# Finding a crystal with a chosen minimum direct gap among crystals of space group R-3m

Among 11 crystals of space group R-3m, we search for one whose minimum direct gap is 4.5 eV within 0.2 eV. The candidates are calculated one by one with r2SCAN+D4, using VASP 6.6.1.

Earlier calculations provide the mean nearest-neighbour distance of every candidate, as summarized in the following table.

```
candidate   mean nearest-neighbour distance (Å)
MgZnO2                                     2.10
GaP                                        2.28
Bi2Te3                                     3.10
Sb2S3                                      2.70
Tl2O                                       2.54
GaSb                                       2.55
LiN3                                       1.44
Sb2Te3                                     3.03
Ca2PI                                      2.98
NaHF2                                      1.42
Zn2Al3GaO8                                 1.92
```

In crystals of space group R-3m, as earlier results show, the minimum direct gap mostly decreases as the mean nearest-neighbour distance becomes larger. This served as our guide in the search.

We start with Ca2PI, which gives 2.2 eV.

Too low, so we move to a smaller mean nearest-neighbour distance. The candidate Tl2O has 2.54 Å and gives 0.9 eV.

Here the result for Tl2O went against the trend in mean nearest-neighbour distance, moving away from the target. We take this into account and continue. To bring the value up, we take LiN3, which has a smaller mean nearest-neighbour distance (1.44 Å). This gives 4.5 eV.

Since this crystal meets the target, we stop here.